# Screening crystals of space group P2_1/c for a target electronic permittivity

Goal: among 8 crystals of space group P2_1/c, find one with an electronic permittivity of 9.5 within 0.1. Each candidate is calculated in turn with r2SCAN using the unnamed code. The band gap of each candidate is known from earlier calculations, as listed below.

```
candidate	band gap (eV)
ZrO2	4.2
CO2	7.1
HfO2	4.6
HfS2	1.2
SiO2	6.4
ZrSiO4	3.1
ZnSiN2	3.6
BaSnS2	2.0
```

The choice is guided by earlier results for crystals of space group P2_1/c: where the band gap is larger, the electronic permittivity is mostly lower.

1. First up: CO2, with an electronic permittivity of 3.3.
2. With the value too low, HfS2 is tried next for its smaller band gap of 1.2 eV. Result: 9.4.

The search ends here, after two runs: this crystal meets the target, 9.5.